Goal: find the biaxial strain in the (0001) plane at which CsLuS2 (P6_3/mmc) has a band gap of 2.03 eV (±0.01 eV). All runs used PBEsol in VASP. Runs are only available at -3, -1.5, 0, +1.5 and +3 %.

A first run at 0 % gives 2.01 eV. That falls short, and the direction isn't clear from one run. At -3 % I get 1.72 eV.

That made it worse, so the next run is at +1.5 % on the other side, giving 2.06 eV. 0 % and +1.5 % sit next to each other and their results straddle 2.03 eV, but both fall outside the tolerance. The nearer one is 0 %, at 2.01 eV. A linear estimate between them gives roughly +0.6 %.